Searching crystals that contain hydrogen for a target band gap

We look for a crystal among 8 crystals that contain hydrogen whose band gap is 2.379 eV, to within 0.100 eV. Each candidate is calculated separately with PW91, using VASP 6.6.1. The following table gives, for each candidate, the mean nearest-neighbour distance as found in earlier calculations.

```json
[
  {"candidate": "Cd2AsH", "structure": "P4/mmm", "mean nearest-neighbour distance (Å)": 2.40},
  {"candidate": "MgH2", "structure": "rutile", "mean nearest-neighbour distance (Å)": 1.94},
  {"candidate": "YHSe", "structure": "P-6m2", "mean nearest-neighbour distance (Å)": 2.47},
  {"candidate": "SrCaOsH6", "structure": "F-43m", "mean nearest-neighbour distance (Å)": 1.94},
  {"candidate": "LiTaNbHO6", "structure": "R3", "mean nearest-neighbour distance (Å)": 1.77},
  {"candidate": "Sr2OsH6", "structure": "Fm-3m", "mean nearest-neighbour distance (Å)": 1.95},
  {"candidate": "Mg2AsH", "structure": "P4/mmm", "mean nearest-neighbour distance (Å)": 2.29},
  {"candidate": "Ca2OsH6", "structure": "Fm-3m", "mean nearest-neighbour distance (Å)": 1.91}
]
```

The choice is guided by earlier results for crystals that contain hydrogen. In those, crystals with a larger mean nearest-neighbour distance mostly show a smaller band gap.

Run 1: Ca2OsH6, which gives 2.665 eV. The result is above the target. We therefore choose a candidate with a larger mean nearest-neighbour distance, namely Sr2OsH6 (1.95 Å), and obtain 2.393 eV. Hence this crystal is the one we set out to find, and the search ends.